Question: at which biaxial strain in the (0001) plane does the volume per atom of AlP (wurtzite) reach 19.93 Å³, within 0.03 Å³? We answer it with calculations using LDA in VASP 6.6.1. The available settings are -2.25, -1.5, -0.75 and 0 %. There are no runs at any other setting.

The first calculation, at 0 %, yields 20.16 Å³. We know that stretching a crystal usually gives it more volume. With the current value too high, that points to -1.5 %, and the run there gives 19.71 Å³. Draw a straight line through the last two points: it hits the target near -0.77 %. We take -0.75 %, the closest setting, and get 19.93 Å³. That meets the target of 19.93 Å³ within the tolerance, which ends the search.